The target is a mean nearest-neighbour distance of 1.9915 Å for HfTiN2 (P-6m2), with a tolerance of 0.0040 Å. The setting varied is thickness of a film with (11-20) faces, and each point is calculated with PET-OMAD-S in UPET. Calculations are available only at 4.6, 6.1, 7.6 and 9.2 Å.

Starting from 7.6 Å gives 2.0548 Å. The value is too high, but a single point gives no direction. At 6.1 Å the result is 2.0279 Å.

The direction is right, so the search continues further, to 4.6 Å, and obtains 1.9918 Å. This meets the target within the tolerance, which ends the search.